I looked for the pressure at which InSe (R3m) has a band gap of 0.44 eV, allowing 0.01 eV either way, and used LDA in GPAW for every run. The geometries were relaxed with r2SCAN+D3(BJ) in a separate step before I ran these calculations. Runs can be done at 0, 2, 4 and 6 GPa and at no other setting.

The search began at 0 GPa, with a result of 0.18 eV. The first run, made at the limit of the available settings, produced a value that was too low. All remaining candidates therefore lay on one side of it, and of these I took 2 GPa, which gave 0.21 eV. The direction was right, but the step was too short, so the next run was at 4 GPa. It gave 0.32 eV. Drawing a straight line through the last two results, I expected the target near 6.2 GPa. The closest setting I could use was 6 GPa, which gave 0.44 eV. Since this lies within the tolerance, no further runs were needed. The search took four runs in total.

For reference, here are all of these runs in the order they were carried out.

| pressure (GPa) | band gap (eV) |
|---|---|
| 0 | 0.18 |
| 2 | 0.21 |
| 4 | 0.32 |
| 6 | 0.44 |